**Minimum direct gap screening of films that contain silicon against a target value**

Which of 10 films that contain silicon has a minimum direct gap of 1.2 eV, within 0.1 eV? To answer this, candidates are calculated one after another using PBEsol in SIESTA.

Earlier calculations give the following values of mean nearest-neighbour distance for the candidates.

```
candidate          crystal structure                               film  mean nearest-neighbour distance (Å)
SiO2(100)                     rutile                             10.6 Å                                1.749
SnSiO4(010)                        –              9 Å, O at the surface                                1.801
SiSnSO3(010)                       –              9 Å, S at the surface                                1.846
TiSiO4(100)                     Cmmm                              6.3 Å                                1.759
SrCaAl4Si4(11-20)                  –             8 Å, Sr at the surface                                2.591
Ba2Si(111)              antifluorite                             18.5 Å                                3.399
Si2SO3(100)                        –              8 Å, S at the surface                                1.829
ZnSiAsP(11-20)                     –             8 Å, As at the surface                                2.321
Si4Cl(111)                         –  13 Å, H-capped, Cl at the surface                                2.253
Si4Br(111)                         –  13 Å, H-capped, Br at the surface                                2.317
```

Previous results show a tendency, within films that contain silicon, for a larger mean nearest-neighbour distance to go with a smaller minimum direct gap. This informs the order in which candidates are examined.

Ba2Si(111) is taken first, and its minimum direct gap is 0.9 eV. This is too low, so a crystal with a smaller mean nearest-neighbour distance comes next: SrCaAl4Si4(11-20), whose mean nearest-neighbour distance is 2.591 Å. It gives 0.7 eV. SrCaAl4Si4(11-20) does not follow the expected trend: its result is further from the target. The mean nearest-neighbour distance alone is therefore not a reliable guide, and the search carries on. With the value below the target, a candidate with a smaller mean nearest-neighbour distance is needed, and ZnSiAsP(11-20) (2.321 Å) gives 0.4 eV. The rule of thumb fails for ZnSiAsP(11-20), whose result lies further from the target, so the mean nearest-neighbour distance cannot be all that matters. The search continues from here. Since the result is below the target, Si2SO3(100) is chosen next for its smaller mean nearest-neighbour distance of 1.829 Å. Its result is 1.4 eV. Linear estimate from the last two results: mean nearest-neighbour distance about 1.927 Å. Closest remaining candidate: SiSnSO3(010), at 1.846 Å. Result: 1.2 eV. This is the crystal that was sought, and the search ends here.